We want the biaxial strain in the (001) plane at which Si3Ge (Pmn2_1) has a volume per atom of 20.753 Å³. A deviation of up to 0.040 Å³ is acceptable. The calculations use PBEsol in VASP. Only the settings -1.5, -0.75, 0, +0.75 and +1.5 % are available for the calculations.

Step 1: run at +0.75 %. The value is 20.827 Å³.

We have a value that is too high. It is known that stretching a crystal usually gives it more volume. That points the search toward −0.75 %. With −0.75 % we obtain 20.452 Å³.

The results at −0.75 % and +0.75 % bracket the target. The next run is at 0 %, between the two. This gives 20.640 Å³.

Look at the neighbouring settings 0 % and +0.75 %. Their results bracket 20.753 Å³. Both miss the tolerance. The best available choice is +0.75 %, at 20.827 Å³. Interpolating linearly gives an estimate of about +0.45 %.

The next table summarizes the runs described so far. They are listed in the order in which they were carried out.

```
strain (%)  volume per atom (Å³)
0.75                      20.827
−0.75                     20.452
0                         20.640
```